Calculations with r2SCAN in the unnamed code were run one candidate at a time to find which of 11 crystals of the CsCl type had a density of 2.0 g/cm³, within 0.4 g/cm³.

For all candidates, the mean atomic mass was available in advance, as listed in the following table.

```
candidate  mean atomic mass (u)
MoPb                        152
TiAs                         61
CsC                          72
AuCl                        116
KBr                          60
TiNi                         53
SrMg                         56
FePt                        125
LaMg                         82
AlRu                         64
LiCl                         21
```

We used a trend seen in earlier results for crystals of the CsCl type: a higher mean atomic mass mostly went with a higher density. CsC was taken first, and its density came out at 3.7 g/cm³. That was too high, so a crystal with a lower mean atomic mass came next: SrMg, whose mean atomic mass was 56 u. It gave 2.5 g/cm³. The last two results, joined by a straight line, suggested a mean atomic mass of about 49 u. The next run was therefore for TiNi, at 53 u, and gave 6.6 g/cm³. Against expectation from the rule of thumb, the value for TiNi moved away from the target, so other factors besides mean atomic mass played a part. The search was continued. Since the value was too high, the next candidate had a lower mean atomic mass. This was LiCl, with a mean atomic mass of 21 u, and it gave 2.0 g/cm³. That result matched 2.0 g/cm³ within the tolerance, so the search stopped after four runs.